Target: a formation energy of -1.093 eV/atom (within 0.090 eV/atom) among 11 crystals that contain hafnium. Candidates are calculated one at a time with vdW-DF-C09 using SIESTA. Each candidate with its known mean atomic mass:

<table>
<tr><th>candidate</th><th>structure</th><th>mean atomic mass (u)</th></tr>
<tr><td>SrHf2SnO6</td><td>P4/mmm</td><td>66</td></tr>
<tr><td>HfPtSe4</td><td>P2/m</td><td>115</td></tr>
<tr><td>ZrHfC2</td><td>P4/mmm</td><td>73</td></tr>
<tr><td>YHfNi4</td><td>F-43m</td><td>84</td></tr>
<tr><td>HfPtS4</td><td>P2/m</td><td>84</td></tr>
<tr><td>HfTiC</td><td>R3m</td><td>79</td></tr>
<tr><td>Hf2SiGeO8</td><td>C2/m</td><td>49</td></tr>
<tr><td>Hf3Ge3N8</td><td>R3</td><td>62</td></tr>
<tr><td>ZrHfNbN3</td><td>Imm2</td><td>67</td></tr>
<tr><td>HfCdMoO6</td><td>P312</td><td>54</td></tr>
<tr><td>ZrHf2Te2S4</td><td>C2/m</td><td>92</td></tr>
</table>

Within crystals that contain hafnium, earlier data link a higher mean atomic mass with a higher formation energy in most cases. This guides the choice, and the rule is not applied beyond crystals that contain hafnium.

First candidate: HfCdMoO6, giving -2.550 eV/atom. Too low: the search moves to a higher mean atomic mass, choosing YHfNi4 (84 u). The result is -0.431 eV/atom. By linear estimate from the last two results, the target lies near a mean atomic mass of 75 u. The closest remaining candidate, ZrHfC2 at 73 u, gives -1.064 eV/atom. This crystal is the one sought, and the search ends after three runs.